On the pressure required for a chosen lattice parameter a in Bi2O3 (P-3m1)

The aim is to find the pressure at which Bi2O3 (P-3m1) has a lattice parameter a of 3.853 Å, to within 0.002 Å. Each run uses PBE in GPAW 26.7.0. No setting other than 0, 1.5, 3 and 4.5 GPa is available for a run.

Starting at 0 GPa, the calculation returns 3.885 Å. The current result is too high, and pressure usually shortens the lattice parameters. This points to 1.5 GPa as the next setting. The run there gives 3.873 Å. By a linear estimate from the two most recent runs, the target lies at about 4.0 GPa. At 4.5 GPa, the nearest available setting, the result is 3.853 Å. With the target at 3.853 Å, the result falls within the tolerance. The search therefore stops.